## Matching a target longitudinal speed of sound within crystals of space group P4/mmm

Sought is a crystal among 9 crystals of space group P4/mmm whose longitudinal speed of sound lies within 0.10 km/s of 6.45 km/s. Calculations use MACE-MPA-0 in MACE 0.3.16, one candidate after another. From earlier calculations, the candidates have the mean nearest-neighbour distances shown in the table.

| candidate | mean nearest-neighbour distance (Å) |
|---|---|
| CdCoO2 | 2.29 |
| ZrAl2PbO6 | 2.01 |
| TaVW2 | 2.75 |
| Cs2SnPbCl6 | 3.07 |
| Pb2SeS | 3.06 |
| K2TaVO6 | 2.11 |
| Sc3AuRu2 | 2.79 |
| Al2Co6C | 2.14 |
| HfVN2 | 2.18 |

Guide for the choice: in earlier results for crystals of space group P4/mmm, the longitudinal speed of sound is mostly lower where the mean nearest-neighbour distance is larger.

Starting with Pb2SeS, the result is 3.19 km/s. Since the value is too low, the search moves to a smaller mean nearest-neighbour distance. The choice is HfVN2 (2.18 Å), which gives 6.11 km/s. A straight line through the last two results puts the target at a mean nearest-neighbour distance of about 2.08 Å. Of the crystals left, K2TaVO6 comes nearest (2.11 Å) and gives 7.73 km/s. From the last two results, a linear estimate points to a mean nearest-neighbour distance of about 2.17 Å. Of the remaining crystals, Al2Co6C, at 2.14 Å, is nearest. It gives 6.65 km/s. Based on the results so far and the search rule, the mean nearest-neighbour distance of the wanted crystal should lie between 2.14 Å and 2.18 Å. None of the untried candidates has a value there, so the search stops without a result. The closest value, 6.65 km/s, belongs to Al2Co6C.